**Bi5SbS9 (single layer): adjusting biaxial strain in its plane to reach a target ionisation energy**

Target: an ionisation energy of 6.218 eV for Bi5SbS9 (single layer), with a tolerance of 0.004 eV. The setting to vary is the biaxial strain in its plane, and the calculations use PBE in VASP. The settings available for the runs are 0, +1, +2 and +3 %, and no others.

The first run, at 0 %, gives 6.191 eV. The value from the first run, made at the extreme setting, is too low. With only one direction left, we take +2 % next. The result is 6.246 eV. The linear estimate from the last two runs puts the target near +1.0 %. We run at +1 %, the closest setting available, and get 6.218 eV. The result matches the target within the tolerance, so we stop here.